## Which of the crystals that contain potassium meets a target maximum zone-centre phonon frequency without LO shift?

The aim is to identify, from 14 crystals that contain potassium, a crystal whose maximum zone-centre phonon frequency without LO shift equals 822 cm⁻¹ with a tolerance of 40 cm⁻¹. Candidates are calculated one after another with SevenNet-l3i5 in SevenNet. Earlier calculations provide the volume per atom for every candidate, as summarised in the following table.

| candidate | structure | volume per atom (Å³) |
|---|---|---|
| KBiO3 | R-3c | 15.50 |
| KNa2Te3 | P-62m | 36.92 |
| KSiB12 | P4/mmm | 10.39 |
| CsKSn2Cl6 | P4/mmm | 35.13 |
| KNaMgF4 | I4mm | 14.37 |
| KLaHf2O6 | I-42m | 13.83 |
| KLaNb2Se6 | P4/mmm | 26.97 |
| KMg2BO3F2 | R32 | 17.35 |
| KLaTi2O6 | Fm-3m | 12.16 |
| KAgH2O2 | Amm2 | 13.96 |
| KBiF4 | Cmmm | 21.23 |
| KAgMo2C2 | P-6m2 | 16.20 |
| KNaNbSbO6 | Pmmm | 12.89 |
| KLiTa2O6 | Cmmm | 12.71 |

Earlier results for crystals that contain potassium indicate that those with a larger volume per atom mostly have a lower maximum zone-centre phonon frequency without LO shift, and this trend guides the choice of candidates. For the first candidate, KSiB12, the calculated maximum zone-centre phonon frequency without LO shift is 1290 cm⁻¹. Since the result lies above the target, the next candidate should have a larger volume per atom. The choice is KNaMgF4 (14.37 Å³), giving 494 cm⁻¹. The last two results, joined by a straight line, point to a volume per atom of about 12.73 Å³. Among the candidates left, KLiTa2O6 is nearest, with 12.71 Å³, and gives 876 cm⁻¹. From a linear estimate through the last two points, the target should lie at a volume per atom of approximately 12.94 Å³. We therefore calculate KNaNbSbO6 (12.89 Å³), the nearest remaining candidate, obtaining 830 cm⁻¹. This crystal therefore meets the criterion of 822 cm⁻¹, and the search concludes after four runs.